## Biaxial strain in the (001) plane needed for a chosen density in Ba2CuO3 (Immm)

Question: at which biaxial strain in the (001) plane does the density of Ba2CuO3 (Immm) come to 6.60 g/cm³, within 0.01 g/cm³? I answer it with PET-OMAD-S calculations in UPET. My choice is limited to -2.4, -1.6, -0.8 and 0 %.

I start at -1.6 %. It gives 6.53 g/cm³.

I need to correct a value that is too low. Given that stretching a crystal usually lowers its density, the setting to try is -2.4 %. It yields 6.60 g/cm³.

That meets the target of 6.60 g/cm³, and I end the search.